To find a crystal among 11 films with (11-20) faces that contain tin with an electron affinity of 3.3 eV (within 0.1 eV), candidates were calculated one after another at the PBEsol level using GPAW. Earlier calculations provide the band gap for every candidate, as summarized below.

| candidate | crystal structure | film | band gap (eV) |
|---|---|---|---|
| Ge3Sn(11-20) | P3m1 | 4.2 Å, H-capped | 2.5 |
| NaSnN(11-20) | P6_3mc | 8.3 Å | 0.6 |
| ZnSnN2(11-20) | P3m1 | 6.8 Å | 0.2 |
| GeSn(11-20) | wurtzite | 4.3 Å, H-capped | 2.4 |
| Si2GeSnC2(11-20) | P3m1 | 5.2 Å | 0.0 |
| Ge2Sn(11-20) | P-3m1 | 4.2 Å, H-capped | 1.6 |
| Ge2SnSe3(11-20) | P3m1 | 8.0 Å | 0.7 |
| Ge2SnTe2Se(11-20) | P3m1 | 6.3 Å | 0.3 |
| MgSnSb2(11-20) | R3m | 4.6 Å | 0.8 |
| CdSnBiSb(11-20) | R3m | 4.7 Å | 0.6 |
| Si3Sn(11-20) | R3m | 8.1 Å, H-capped | 1.1 |

For films with (11-20) faces that contain tin, earlier results indicate that the electron affinity is mostly smaller where the band gap is larger. We use this to guide the choice.

The search starts with MgSnSb2(11-20), which yields an electron affinity of 4.3 eV.

With the result above the target, we turned to Ge2Sn(11-20), whose band gap of 1.6 eV is larger, and found 3.3 eV.

As this value agrees with 3.3 eV within the tolerance, this is the crystal sought, and the search ends here.